Target transverse speed of sound within a group of crystals that contain potassium

This entry searches 11 crystals that contain potassium for one with a transverse speed of sound of 2.1 km/s, within 0.1 km/s. Candidates are calculated one by one with PBEsol in the unnamed code.

Mean nearest-neighbour distance for each candidate, from earlier calculations:

| candidate | structure | mean nearest-neighbour distance (Å) |
|---|---|---|
| Rb2KNb3O9 | P3m1 | 2.071 |
| Rb2KF3 | C2/c | 2.716 |
| K2ZrRuO6 | Fm-3m | 2.104 |
| RbK5F6 | C2/m | 2.636 |
| K2TaSbO6 | Fm-3m | 2.149 |
| KGeSb | P6_3mc | 2.953 |
| K2Na3Cl5 | I4/mmm | 2.812 |
| KBaV2O6 | Fm-3m | 2.078 |
| KNaGa2Te4 | I422 | 2.844 |
| K2SeBr6 | Fm-3m | 2.807 |
| K4PdPt | R-3m | 3.249 |

For crystals that contain potassium, earlier results indicate that the transverse speed of sound is mostly lower where the mean nearest-neighbour distance is larger. The search uses this to decide which candidate to try.

KBaV2O6 is calculated first. It gives 4.8 km/s. That is too high. So the next candidate has a larger mean nearest-neighbour distance: KGeSb, with 2.953 Å. It gives 2.0 km/s. KGeSb gives 2.0 km/s, which meets the target. Total: two runs.